**Pressure as a means of setting the volume per atom of Al4Ga4AsN7 (Pm)**

Using VASP and PBE, a series of runs was performed on Al4Ga4AsN7 (Pm) to locate the pressure at which its volume per atom equals 12.347 Å³ within 0.020 Å³. Runs can be carried out at 0, 1.5, 3 and 4.5 GPa and at no other settings.

The value obtained at 0 GPa, the starting point, is 12.471 Å³. The result up to this point is too high. Given that pressure lowers the volume per atom, the setting 3 GPa is taken next, and it gives 12.231 Å³. A linear estimate from the last two results places the target near 1.6 GPa, so the next run is made at 1.5 GPa, yielding 12.348 Å³. This result is close enough to the target, within the stated tolerance, and the search ends at this point.

The runs described above are listed below in the order in which they were carried out.

\begin{tabular}{lr}
\hline
pressure (GPa) & volume per atom (Å³) \\
\hline
0 & 12.471 \\
3 & 12.231 \\
1.5 & 12.348 \\
\hline
\end{tabular}